### Matching a target work function within films with (100) faces

Our aim is a crystal with a work function of 0.73 eV, within 0.10 eV, among 15 films with (100) faces. We calculate candidates one after the other with PBE in SIESTA 5.4.2.

Earlier calculations provide the mean nearest-neighbour distance of each candidate, listed below.

```
candidate	crystal structure	film	mean nearest-neighbour distance (Å)
NiIrGe2(100)	Pmn2_1	7.3 Å	2.422
Ti2SiGe3(100)	C2	6.4 Å	2.598
CsRb4Ca2As3(100)	I4/mmm	8.2 Å	3.296
ZrPtGe2(100)	Pmn2_1	8.2 Å	2.632
TaWMo(100)	Fmm2	7.9 Å	2.629
TaVN2(100)	Imm2	7.1 Å	2.065
Zn3Ge(100)	I4/mmm	6.0 Å	2.761
TiSi2(100)	Fddd	4.8 Å	2.475
Ru5Se2O8(100)	–	11 Å, Se at the surface	2.014
TiNbMo3(100)	–	13 Å, Nb at the surface	2.673
Ti2Ga3Ge3(100)	–	8 Å, Ge at the surface	2.698
Ba4Sr(100)	I4/m	16.2 Å	4.100
BaNiCuAs2(100)	I-4m2	6.3 Å	2.553
LaPd2Ge2(100)	I4/mmm	4.4 Å	2.613
Cu6Pt(100)	C2/m	12.9 Å	2.535
```

The choice follows a trend from earlier results for films with (100) faces: where the mean nearest-neighbour distance is larger, the work function is mostly smaller.

The first candidate is BaNiCuAs2(100), and its work function comes out at 3.33 eV. The last value lies above the target, so the next candidate needs a larger mean nearest-neighbour distance. We choose CsRb4Ca2As3(100) (3.296 Å), which gives 1.09 eV. We are above the target and move to a larger mean nearest-neighbour distance: Ba4Sr(100), at 4.100 Å, yields 0.71 eV. With this result the crystal matches 0.73 eV, and the search stops after three runs.